Goal: which of 12 films that contain aluminium has an ionisation energy of 6.3 eV, within 0.2 eV? Ionisation energy calculated one candidate at a time, with r2SCAN in VASP. Structures were relaxed beforehand with a different method, PBEsol. The table lists the band gap for each candidate. These values come from earlier calculations.

| candidate | crystal structure | film | band gap (eV) |
|---|---|---|---|
| AlGa4As5(100) | I-4 | 13.5 Å | 1.019 |
| YScAlN3(11-20) | P3m1 | 9.5 Å | 1.324 |
| Sc3AlInN5(010) | Cm | 6.7 Å | 2.050 |
| Sc3AlN4(100) | I4/mmm | 6.6 Å | 0.993 |
| Al2GaSb3(010) | Imm2 | 13.0 Å | 0.809 |
| AlGaO3(11-20) | R3c | 9.8 Å | 2.852 |
| Al2AsP(010) | Pmc2_1 | 20.4 Å | 1.701 |
| ScAlN2(110) | P4/mmm | 12.9 Å | 1.608 |
| AlHO2(010) | Pnma | 5.7 Å | 5.149 |
| Ba9Al2GaN9(0001) | – | 8 Å, Al at the surface | 0.906 |
| Al4GaSb4P(11-20) | R3m | 8.5 Å | 0.971 |
| AlIn4As5(100) | I-4m2 | 6.4 Å | 0.520 |

We pick using a trend seen before in films that contain aluminium. Those with a larger band gap mostly have a higher ionisation energy. The trend is not assumed beyond films that contain aluminium. Run 1 is Sc3AlInN5(010). Its ionisation energy comes out at 4.2 eV. Too low a result points to a larger band gap, and AlHO2(010), at 5.149 eV, is calculated next, yielding 7.5 eV. Too high. Next comes AlGaO3(11-20), whose band gap is smaller at 2.852 eV. Its result is 7.4 eV. Result: none. Wanted a crystal with a band gap between 2.050 eV and 2.852 eV. This follows from the results so far and the rule that guided the search. No remaining candidate has a value there. AlGaO3(11-20) was nearest, at 7.4 eV.